Among 14 point defects in crystals that contain selenium, one with a change in volume per atom of -2.1 % within 0.2 % is sought. Candidates are calculated one after another using rev-vdW-DF2 in VASP. Earlier calculations give the distance to the site's neighbours of each candidate, as listed in the following table.

```
candidate   crystal structure                      defect  mean distance to neighbours (Å)
MoSnSe4                 P-6m2   P-doped, cell of 24 atoms                            2.465
Sb4Te5Se                  R3m   S-doped, cell of 40 atoms                            2.739
Ge3SnSe3S                  Pm                    16.7% Sb                            2.888
Ga4Se3S                  P3m1                    12.5% Hg                            2.696
TiSe2               CdI2 type  La-doped, cell of 27 atoms                            2.901
ZrHf2Se4S2               P3m1  Mo-doped, cell of 36 atoms                            2.542
GaTlTeSe                  R3m  Bi-doped, cell of 28 atoms                            2.735
TiMoSe2S2                P3m1  As-doped, cell of 24 atoms                            2.731
TaWMo2Se8               P-6m2  Hf-doped, cell of 36 atoms                            2.640
Pt2TeSe3                 P3m1                      3.7% I                            2.733
NbMoSe4                 P-6m2  Cl-doped, cell of 24 atoms                            2.568
GaIn2SeS3                P3m1  Cd-doped, cell of 28 atoms                            2.713
MoTeSe                  P-6m2  In-doped, cell of 24 atoms                            2.959
PtSeS                   P-3m1  In-doped, cell of 24 atoms                            2.657
```

In earlier work on point defects in crystals that contain selenium, crystals with a larger distance to the site's neighbours were mostly found to have a larger change in volume per atom. The search uses this tendency to select candidates.

Hf-doped TaWMo2Se8 is taken first and gives 1.2 %. The value lies above the target. The search therefore moves to P-doped MoSnSe4, with a smaller distance to the site's neighbours of 2.465 Å, and obtains -2.2 %. This crystal is therefore the one sought, and the search ends.